# Selecting crystals that contain hafnium by band gap

Which of 15 crystals that contain hafnium has a band gap of 2.66 eV, within 0.20 eV? The band gap is calculated with PBE in CP2K, one candidate at a time.

The table below lists the mean nearest-neighbour distance of every candidate, taken from earlier calculations.

```
candidate      structure  mean nearest-neighbour distance (Å)
HfSiS             P4/nmm                               2.6003
HfTiO4             P-4m2                               1.9785
HfGeO4              Ima2                               1.8134
Hf2TiSnPb4O12       Imm2                               2.0909
Li8HfO6              R-3                               1.9450
Hf2AlRu3           P-3m1                               2.6806
Hf2SiGeO8           Pmmm                               1.9338
Hf4TiN5           I4/mmm                               2.2068
HfNb3N4             Imm2                               2.2132
Na5Li3HfO6            R3                               2.0959
Hf2NbC3             Immm                               2.2845
NaLaZrHfO6           I-4                               2.1715
ZrHfSn2O8            I-4                               2.0326
HfSnO4          P2_12_12                               2.0480
HfSi2SnO8           Pmmm                               1.9007
```

Earlier results show a trend for crystals that contain hafnium. Those whose mean nearest-neighbour distance is larger mostly have a smaller band gap, and this guides the selection. The first candidate is Hf2TiSnPb4O12, with a band gap of 2.31 eV. Since the value is below the target, the next candidate has a smaller mean nearest-neighbour distance: HfSnO4 at 2.0480 Å, giving 2.57 eV. This crystal fits the requirement within the tolerance, which completes the search after two runs.